# Target volume per atom of Ba2HfPbO6 (P4/mmm) reached through the strain along [001] under uniaxial stress

The aim is a volume per atom of 15.08 Å³ for Ba2HfPbO6 (P4/mmm), within 0.02 Å³. The strain along [001] under uniaxial stress required is searched for with r2SCAN in VASP. Calculations are available for -2.4, -1.2, 0, +1.2 and +2.4 % only.

Starting at -2.4 %, a value of 14.88 Å³ is obtained. So far the value is too low. -1.2 % is tried next, since stretching a crystal usually gives it more volume. It gives 14.98 Å³.

From the last two runs, a straight line suggests about 0.0 %. The closest setting available is 0 %, which yields 15.08 Å³. With this, the tolerance is satisfied. In total, three runs were made.